Which of these 10 crystals that contain magnesium has a band gap of 0.876 eV, within 0.200 eV? I calculate the band gap one candidate at a time, with PBE+D4 in CP2K.

The mean nearest-neighbour distance of every candidate is already known from earlier calculations. I list them here.

| candidate | structure | mean nearest-neighbour distance (Å) |
|---|---|---|
| MgF2 | rutile | 2.014 |
| MgSe | zinc blende | 2.587 |
| Mg2PCl | P-6m2 | 2.608 |
| Li2MgAg3 | P-3m1 | 2.732 |
| MgCO3 | R-3c | 1.467 |
| MgZn2Se2S | I-4m2 | 2.431 |
| Mg5ZnO6 | Cmmm | 2.124 |
| Mg4AgAu3 | Im-3m | 2.844 |
| MgCl2 | CdI2 type | 2.536 |
| MgTe | NiAs type | 2.972 |

Earlier results for crystals that contain magnesium show that those with a larger mean nearest-neighbour distance mostly have a smaller band gap. I use this to choose candidates.

Starting with MgCl2: 5.012 eV. Too high. Moving to a larger mean nearest-neighbour distance, the next choice is MgTe (2.972 Å), which yields 0.808 eV. This crystal fits, which ends the search.